## Adjustment of pressure to set the lattice parameter a of HgS (zinc blende)

At which pressure does the lattice parameter a of HgS (zinc blende) come to 5.777 Å, within 0.004 Å? Runs with Stillinger-Weber in LAMMPS 22 Jul 2025 were made to find out. Runs were possible only at the following settings: 0, 1, 2 and 3 GPa.

A first run at 0 GPa gave 5.858 Å.

Because pressure usually shortens the lattice parameters and the value so far was too high, the setting 2 GPa was tried next. It gave 5.804 Å.

A linear estimate from the last two runs put the target at about 3.0 GPa. The run was made at 3 GPa, the nearest available, and gave 5.779 Å.

The result fell within the tolerance, and no further runs were needed.